### Screening crystals of three elements for a given density

Aim: among 8 crystals of three elements, find one with a density of 11.03 g/cm³ (tolerance 0.20 g/cm³). Each candidate is calculated in turn with PET-OMat-S, using UPET 0.3.1. Candidates with their known mean atomic mass:

| candidate | mean atomic mass (u) |
|---|---|
| BaNiCu2 (R3m) | 80.78 |
| TaAgS3 (Cmcm) | 77.00 |
| ZrVO4 (P-4m2) | 34.36 |
| TiNiPt (Imm2) | 100.55 |
| NiPdSi (P6_3/mmc) | 64.40 |
| B3PN2 (P3m1) | 15.24 |
| GdRu2Pb2 (I4/mmm) | 154.76 |
| Co8AsP3 (Pm) | 53.28 |

Guide for the search: among crystals of three elements, the mean atomic mass and the density have mostly risen together in earlier results, a higher mean atomic mass going with a higher density. Run 1: B3PN2, with a density of 3.27 g/cm³. Since the last result is too low, tried GdRu2Pb2 (a higher mean atomic mass, 154.76 u) and got 11.05 g/cm³. This is the crystal sought (target 11.03 g/cm³). Search stopped after two runs.